This page records a search for the pressure that brings the band gap of WSe2 (P6_3/mmc) to 1.11 eV (tolerance 0.02 eV), using GLLB-SC as implemented in GPAW. The crystal structures used here had previously been relaxed with PBE+D3(BJ). Only the following settings can be computed: 0, 1.5, 3 and 6 GPa.

At 0 GPa, the initial calculation yields 1.35 eV. With the first run at the outermost setting and its value too high, only settings on the opposite side are left to consider. The next run, at 3 GPa, gives 1.11 eV. This agrees with the target of 1.11 eV within the tolerance, and the search ends after two runs.